The search concerns 13 crystals of space group R-3m that contain hafnium, of which one with a transverse speed of sound of 1.827 km/s (within 0.080 km/s) is wanted. Each transverse speed of sound is calculated separately with PET-OMat-S in UPET. The mean atomic mass of each candidate is already known and is listed below.

| candidate | mean atomic mass (u) |
|---|---|
| HfSi5N8 | 31 |
| Hf2Ni3S2 | 85 |
| Hf2Nb3N5 | 71 |
| HfNiSi4 | 58 |
| Hf3Sn3N8 | 72 |
| HfVO4 | 49 |
| SrHfN2 | 74 |
| Hf3RuN4 | 87 |
| ZrHf | 135 |
| Zr2Hf3N5 | 79 |
| Hf5CN4 | 96 |
| HfCo3 | 89 |
| Hf3Si3N8 | 52 |

It is known from earlier results for crystals of space group R-3m that contain hafnium that the transverse speed of sound is mostly lower when the mean atomic mass is higher. The search is directed accordingly. Hf3Si3N8 is calculated first and yields 4.120 km/s. Since the target has been exceeded, Hf5CN4 is chosen for its higher mean atomic mass of 96 u, and it gives 3.313 km/s. Too high a value is obtained, so the search moves to a higher mean atomic mass. For ZrHf, with 135 u, the result is 1.857 km/s. The target value of 1.827 km/s is reached with this crystal, after three runs in total.